Looking among films that contain germanium for one with the wanted work function

The question here is which of 14 films that contain germanium has a work function of 4.91 eV, within 0.03 eV. The work function is calculated with PBEsol in Quantum ESPRESSO, one candidate at a time. The table below lists the mean nearest-neighbour distance for each candidate, taken from earlier calculations.

| candidate | crystal structure | film | mean nearest-neighbour distance (Å) |
|---|---|---|---|
| NiPdGe2(010) | Pmc2_1 | 6.0 Å | 2.4106 |
| Pt3Ge(010) | C2/m | 3.9 Å | 2.3956 |
| LaNi2Ge2(100) | I4/mmm | 6.2 Å | 2.4554 |
| NiGe(11-20) | R-3m | 7.0 Å | 2.4044 |
| WMoSi2Ge2(100) | C2/m | 16.0 Å | 2.6007 |
| HfPtGe(110) | half-Heusler | 6.5 Å | 2.5812 |
| Ni2Ge(010) | Pnma | 3.8 Å | 2.3901 |
| GeSn2Pb3(010) | Imm2 | 7.0 Å | 2.8508 |
| PtIrSiGe(010) | P2_1/m | 7.2 Å | 2.3742 |
| TiGe2(100) | Fddd | 3.8 Å | 2.5157 |
| NiPtGe2(100) | Pmn2_1 | 5.4 Å | 2.3708 |
| LiFe6Ge4(0001) | R-3m | 19.1 Å | 2.4292 |
| Si5GeC2(11-20) | R3m | 4.9 Å | 2.0556 |
| ZrPtGe2(100) | Pmn2_1 | 4.1 Å | 2.6231 |

Earlier results for films that contain germanium show that those with a larger mean nearest-neighbour distance mostly have a smaller work function, so I used that to guide the choice.

First came PtIrSiGe(010). Its work function came out at 4.84 eV.

Since the result is below the target, I moved to a smaller mean nearest-neighbour distance and took NiPtGe2(100) (2.3708 Å), which gave 4.66 eV.

Against the rule of thumb, NiPtGe2(100) took the result further from the target. So the mean nearest-neighbour distance is only part of the picture, and the search continues. Since the result is below the target, I moved to a smaller mean nearest-neighbour distance and took Si5GeC2(11-20) (2.0556 Å), which gave 4.91 eV.

Since that is close enough to 4.91 eV, this crystal is the one the search was meant to find, and the search ends after three runs.